For ScAs (rock salt) we set out to find the biaxial strain in the (001) plane at which its volume per atom reaches 21.332 Å³, within 0.070 Å³, by calculation with PBE in VASP 6.6.1. Only the settings -2, -1, 0, +1 and +2 % were available for runs, and no values between them have been computed.

We began at +1 % and obtained 21.008 Å³.

Since stretching a crystal usually gives it more volume, and the value found so far was too low, the search shifted to +2 %, where the result was 21.356 Å³.

This lies within the tolerance, so the search ended here after two runs.

The runs suggest, by interpolation, that the precise value of 21.332 Å³ would be obtained at around +1.93 %.